# Finding the biaxial strain in the (010) plane that gives Hf3Ti2MoN6 (Pm) a chosen mean nearest-neighbour distance

Which biaxial strain in the (010) plane gives Hf3Ti2MoN6 (Pm) a mean nearest-neighbour distance of 2.124 Å? We accept any result within 0.001 Å. To find out, we run PBEsol calculations in VASP. Only the following settings can be chosen for a run: -2.4, -1.6, -0.8 and 0 %.

Our starting point is -0.8 %. There the calculation gives 2.126 Å. The current value is too high. Here the physics helps, since stretching a crystal usually moves its atoms apart. The next setting is therefore -1.6 %. It gives 2.120 Å. Look at -1.6 % and -0.8 %. No other setting lies between them. The target of 2.124 Å falls between their results. But both results miss the tolerance. So the search ends with -0.8 % as the closest, at 2.126 Å. Drawing a straight line between the two results gives about -1.07 %.